The aim is to determine at which biaxial strain in the (001) plane the in-plane stress of Nb2NiSnO8 (C2/m) reaches −1.75 GPa, within 0.20 GPa. This is addressed with calculations at the PBE level in VASP. Calculations are available only at -1, -0.5, +0.5 and +1 %.

A first calculation at −0.5 % yields −0.87 GPa.

So far the result is too high. It is known that more stretching needs more tensile stress. The search therefore moves to −1 %, and the result there is −1.75 GPa. With this result inside the tolerance, the search is complete after two runs.